## Reaching a target strain normal to the plane for MgZn3O4 (P3m1) by adjusting the biaxial strain in the (0001) plane

Our task concerns MgZn3O4 (P3m1). We look for the biaxial strain in the (0001) plane at which its strain normal to the plane is -2.2 %, within 0.2 %. The calculations use PBEsol and run in VASP. Keep in mind that only a few settings are available. They are -2, -1, +1 and +2 %.

The first run is at -1 %. It gives 1.0 %. The current value is too high. Here the physics helps, since a crystal that is stretched in a plane usually gets thinner across it. The next setting is therefore +1 %. It gives -1.1 %. The last two runs define a straight line. That line hits the target near +2.0 %. We run at +2 %, the nearest setting, and obtain -2.3 %. This is within the tolerance. So the search stops here.